# Finding the pressure that gives SnSiO4 (F-43m) a target change in volume per atom

Which pressure brings the change in volume per atom of SnSiO4 (F-43m) to -1.4 %, within 0.1 %? The answer is sought with rigid-ion Morse in LAMMPS. Calculations are available only at the following settings: 0.5, 1, 1.5 and 2 GPa.

The search begins at 2 GPa, with a result of -1.9 %. Starting at an extreme setting gave a value below the target. The remaining candidates therefore all lie on one side, and 1.5 GPa is tried next. The result is -1.5 %. Here the result meets the tolerance, and the search ends.